Here it is shown how the biaxial strain in the (0001) plane can be found at which the band gap of Mo2TeSeS2 (P3m1) equals 0.551 eV to within 0.008 eV. Each run is a calculation with LDA in GPAW. The structures were not relaxed in these calculations. They had already been relaxed with r2SCAN+D3(BJ). For this question, the settings at which runs can be carried out are -3, -2, -1 and 0 %, and no others.

First, the calculation is run at −1 %, giving 0.535 eV. So far the value is too low. One run is not enough to show which way to go, so the calculation is repeated at −2 %, giving 0.573 eV. Settings −2 % and −1 % are neighbours, and their results enclose the target, 0.551 eV. Neither of them is close enough, so the search ends without a match. The best result, 0.535 eV, is given by −1 %. By linear interpolation, the target would be reached at about −1.4 %.